# Crystals with the rutile structure: screening by maximum zone-centre phonon frequency without LO shift

The aim is to find, among 12 crystals with the rutile structure, one with a maximum zone-centre phonon frequency without LO shift of 269.8 cm⁻¹ (tolerance 20.0 cm⁻¹). Candidates are calculated one by one using PBEsol in VASP 6.6.1.

For each candidate, the volume per atom is already known from earlier calculations and is given here.

| candidate | volume per atom (Å³) |
|---|---|
| PbH2 | 15.4 |
| CaF2 | 15.7 |
| VF2 | 12.1 |
| CaCl2 | 27.8 |
| PtO2 | 10.9 |
| BeF2 | 7.5 |
| TeO2 | 14.4 |
| Ti2N | 12.0 |
| MgCl2 | 21.5 |
| IrO2 | 10.6 |
| SnSe2 | 27.5 |
| K2O | 25.4 |

For crystals with the rutile structure, earlier results link a larger volume per atom to a lower maximum zone-centre phonon frequency without LO shift in most cases, so candidates were chosen with this in mind.

First candidate: VF2, 471.0 cm⁻¹.

To bring the value down, a candidate with a larger volume per atom is needed. CaF2, whose volume per atom is 15.7 Å³, gives 429.2 cm⁻¹.

The value is above the target, so MgCl2 is chosen for its larger volume per atom of 21.5 Å³. Its result is 316.0 cm⁻¹.

On a linear estimate the target corresponds to a volume per atom of about 23.9 Å³. Among those left, K2O lies closest with 25.4 Å³. Its result is 270.8 cm⁻¹.

This crystal is therefore the one sought, and the search ends here.